# Searching among crystals that contain nitrogen for a wanted elastic constant C12

Among 9 crystals that contain nitrogen, one with an elastic constant C12 of 133 GPa is wanted. Results within 7 GPa count as a match. The elastic constant C12 comes from PET-OMAD-S calculations in UPET 0.3.1, done for one candidate after another. We begin with known values. The following table gives the volume per atom of each candidate from earlier calculations.

```
candidate          volume per atom (Å³)
Ti2IN (P-6m2)                      14.9
HfTiTaN3 (P-3m1)                   10.4
Zr4CN3 (Pm-3m)                     12.0
Nb2VCN2 (I4mm)                     10.1
Hf2Ti2VN5 (R-3m)                   10.0
WMoN2 (P-3m1)                       9.9
ZrHfTiN3 (P3m1)                    10.8
Pb2NCl (R-3m)                      22.1
YGaIn2N4 (I4/mmm)                  12.4
```

We use a trend to guide the search. For crystals that contain nitrogen, earlier results link a larger volume per atom to a lower elastic constant C12 in most cases. The first candidate is YGaIn2N4. Its elastic constant C12 comes out as 91 GPa. This is too low. The next choice is HfTiTaN3, which has a smaller volume per atom of 10.4 Å³. Its result is 159 GPa. A straight line through the last two results puts the target at a volume per atom of about 11.2 Å³. Of the remaining candidates, ZrHfTiN3 comes nearest, with 10.8 Å³. It gives 135 GPa. The target of 133 GPa is met within the tolerance. The search over crystals took three runs.